## Searching crystals that contain gallium for a wanted minimum direct gap

Which of 11 crystals that contain gallium has a minimum direct gap of 0.9 eV, within 0.1 eV? We calculate the minimum direct gap for one candidate at a time with G0W0@PBE in VASP. All calculations start from structures that had already been relaxed with PBE.

The candidates and their known mean atomic mass are as follows.

```
candidate     structure  mean atomic mass (u)
GaAlAs2           P-4m2                    62
AlGaInP3           P3m1                    51
Ga2BAs3            Imm2                    63
Sc3GaIn2N6           R3                    43
Ga3BAs4           P-43m                    65
Sc2AlGaO6            R3                    28
GaP         zinc blende                    50
Ga2AsP             P3m1                    61
AlGaIn2O6            R3                    42
Sc2GaInO6            R3                    37
GaAlSb2            P3m1                    85
```

Earlier work on crystals that contain gallium suggests a helpful rule for them: where the mean atomic mass is higher, the minimum direct gap is mostly smaller. This guides the choice.

Our first calculation, for AlGaInP3, yields 1.7 eV. The last result is too high, which points to a crystal with a higher mean atomic mass. For Ga2AsP, with 61 u, we get 1.3 eV. The last two results, joined by a straight line, suggest a mean atomic mass of about 71 u. The closest remaining match is Ga3BAs4, with 65 u, giving 1.2 eV. With the result above the target, we try GaAlSb2, whose mean atomic mass of 85 u is higher. Its result is 0.8 eV. This crystal fits the target of 0.9 eV, which ends the search.